### Crystals that contain gallium: a search on minimum direct gap

There are 15 crystals that contain gallium to choose from. We want one whose minimum direct gap is 1.668 eV, to within 0.090 eV. The minimum direct gap is calculated for each candidate in turn, with Quantum ESPRESSO at the RPBE level. Structure relaxation was done separately, with PBE.

The mean atomic mass is already known for every candidate. It is listed below.

```
candidate  structure  mean atomic mass (u)
Ga3InP4          R3m                    56
LaGa2BiO6     P4/mmm                    58
AlGa2P3         P3m1                    43
AlGaBN3         P3m1                    25
Ga3AlN4           Pm                    37
AlGaSbAs        P3m1                    73
Sc2GaInO6      P-6m2                    37
GaInO3           R32                    47
YGa3B4O12        R32                    27
AlGa2N3         P3m1                    35
Al2GaAs2P      I-4m2                    51
Al3Ga2P5       I-4m2                    38
LuGaO3          C2/m                    59
GaInBi2O6      P-6m2                    70
Al2GaInO6      P-6m2                    33
```

We pick candidates using earlier results for crystals that contain gallium. In that group, a higher mean atomic mass mostly means a smaller minimum direct gap.

Candidate 1 is AlGa2N3. It gives 2.271 eV.

The result is above the target. The next candidate should have a higher mean atomic mass. We take AlGa2P3, whose mean atomic mass is 43 u, and get 1.883 eV.

Drawing a straight line through the last two results gives a mean atomic mass of about 47 u. We pick GaInO3, whose mean atomic mass of 47 u is closest. It gives 1.729 eV.

This crystal matches the target within the tolerance. The search is done.